Search over biaxial strain in the (001) plane for a specified in-plane stress of TaNb3As2P2 (Cm)

At what biaxial strain in the (001) plane does TaNb3As2P2 (Cm) have an in-plane stress of 2.30 GPa, within 0.30 GPa? This is determined by calculation, using PBEsol in GPAW 26.7.0. For this study, calculations are possible at -1, -0.5, +0.5 and +1 % and at no other setting.

At +0.5 % the result is 1.54 GPa. With the current result too low, the search moves to +1 %, because more stretching needs more tensile stress. The new value is 3.07 GPa. The bracketing settings +0.5 % and +1 % are neighbours, and neither brings the result within tolerance of the target, which is 2.30 GPa. Of the two, +0.5 % is closer, at 1.54 GPa. A linear fit between them meets the target at approximately +0.75 %.